Finding the share of Zn replaced by Hg that gives ZnTe (zinc blende) the wanted band gap

At which share of Zn replaced by Hg does ZnTe (zinc blende) have a band gap of 5.19 eV? We accept a deviation of 0.10 eV. The calculations use LC-ωPBE in VASP. We did not relax the structures with the same method. The relaxation was done before, with r2SCAN. You can run the calculation at 0, 25, 50, 75 and 100 %, but at no other setting.

We start at 25 %. The result is 5.94 eV.

The value is too high. We do not yet know the direction. A second run at 75 % gives 4.73 eV.

A linear estimate from the last two runs gives about 56 %. The nearest setting available is 50 %. There we get 5.26 eV.

This is within the tolerance, so the search ends.